For 11 films that contain selenium I look for a work function of 5.0 eV, allowing 0.1 eV. The work function is calculated in the unnamed code with PBEsol, one candidate after another.

For each candidate, the table gives its mean nearest-neighbour distance from earlier calculations.

| candidate | crystal structure | film | mean nearest-neighbour distance (Å) |
|---|---|---|---|
| CsSeO4(001) | I4_1/amd | 7.3 Å | 1.887 |
| Zn2Sn2SeO5(001) | – | 12 Å, Se at the surface | 2.029 |
| AgSbSe(010) | Pnma | 10.7 Å | 2.563 |
| LaSe(110) | – | 8 Å, La at the surface | 2.948 |
| FeSe2(100) | Pnnm | 11.8 Å | 2.270 |
| ThBiSe(100) | P4/nmm | 10.8 Å | 3.004 |
| Bi2Se(10-10) | P-3m1 | 10.8 Å | 2.902 |
| HfGeSe(100) | P4/nmm | 7.4 Å | 2.640 |
| Ba2CoAg2Se2O2(100) | I4/mmm | 8.1 Å | 2.354 |
| TaPbSe2(11-20) | P-6m2 | 8.5 Å | 2.638 |
| InSe(010) | Pnnm | 22.1 Å | 2.676 |

The choice is guided by a trend seen earlier for films that contain selenium. Where the mean nearest-neighbour distance is larger, the work function is mostly smaller. The first candidate is ThBiSe(100), and its work function comes out as 3.7 eV. The value falls short of the target. Next comes AgSbSe(010), with a smaller mean nearest-neighbour distance of 2.563 Å, and it gives 4.8 eV. A linear estimate from the last two results places the target near a mean nearest-neighbour distance of 2.483 Å. The closest remaining candidate is Ba2CoAg2Se2O2(100) (2.354 Å). It gives 3.7 eV. With Ba2CoAg2Se2O2(100) the value moved the wrong way, which shows that mean nearest-neighbour distance is not the only factor. I carry on. To bring the value up I take CsSeO4(001), whose mean nearest-neighbour distance of 1.887 Å is smaller. It yields 7.3 eV. Drawing a straight line through the two latest results, I expect the target at a mean nearest-neighbour distance of roughly 2.185 Å. Among those left, FeSe2(100), at 2.270 Å, is nearest, and I obtain 5.0 eV. So this is the crystal the search was meant to find.